## Searching crystals that contain aluminium for a given band gap

Calculations with r2SCAN+D4 in VASP 6.6.1, done one candidate at a time, were used to find which of 14 crystals that contain aluminium has a band gap of 4.1 eV, within 0.2 eV. The input structures are PBE-relaxed.

For guidance, the known mean atomic mass of every candidate is listed below.

| candidate | mean atomic mass (u) |
|---|---|
| AlIn (Cmcm) | 71 |
| CaLiAlF6 (P-31c) | 21 |
| Mg14AlSb (P-6m2) | 31 |
| Al3GaP4 (P-43m) | 34 |
| Al2GaInO6 (P-6m2) | 33 |
| AlGaAsN (P3m1) | 46 |
| LaAlAu3Si (P2/m) | 131 |
| Mg2AlGaIn2O8 (Pm) | 36 |
| AlInB2Sb4 (P-4m2) | 81 |
| Al2S3 (R-3c) | 30 |
| AlIn (P4/mmm) | 71 |
| LuAl3O6 (R-3) | 35 |
| InAlSb2 (R3m) | 96 |
| Al3BiO6 (Cm) | 39 |

Earlier results for crystals that contain aluminium show that those with a higher mean atomic mass mostly have a smaller band gap. That guides the choice here. AlIn (Cmcm) first: 0.0 eV. Too low, so next a crystal with a lower mean atomic mass: CaLiAlF6 (21 u), which gives 8.5 eV. A linear estimate through the last two runs gives about 47 u in mean atomic mass. The closest candidate not yet run is AlGaAsN, at 46 u. It gives 0.0 eV. Linear estimate from the last two points: mean atomic mass about 34 u. Nearest candidate left: Al3GaP4 at 34 u. Result: 2.0 eV. Fitting a line through the last two results gives a mean atomic mass of roughly 21 u. Of the remaining crystals, Al2S3 comes closest with 30 u, and gives 2.9 eV. Nothing found. Going by the data collected and the rule the search follows, the window for mean atomic mass is 21 u to 30 u, and no remaining candidate sits inside it. The nearest value came from Al2S3: 2.9 eV.